The problem is to find the strain along [1-100] under uniaxial stress at which the minimum direct gap of Ge3N4 (P6_3/m) reaches 2.207 eV, within 0.005 eV. Calculations with PBEsol in GPAW are used to answer it. Only the settings -2.25, -1.5, -0.75 and 0 % may be used for runs. Intermediate values are not accessible.

The first run, at 0 %, gives 2.170 eV.

The first run was placed at one end of the range of settings, and its result came out too low. Only settings on one side are left to try, so the search moves to -0.75 %, which gives 2.207 eV. This lies within the tolerance of the target, and the search ends here after two runs.